At which strain along [0001] under uniaxial stress the volume per atom of TaNb4N5 (P-6m2) reaches 10.513 Å³, within 0.010 Å³, is determined below by a series of PBEsol calculations in VASP. The available runs are restricted to the settings -2, -1, 0, +1 and +2 %.

The search starts at +1 %, where the result is 10.716 Å³. It is known that stretching a crystal usually gives it more volume. With the present value too high, the appropriate next setting is 0 %, and it gives 10.647 Å³. The last two results, joined by a straight line, reach the target at roughly -1.9 %. At -2 %, the nearest available setting, the result is 10.512 Å³. With this result the target of 10.513 Å³ is met within the tolerance, and the search ends.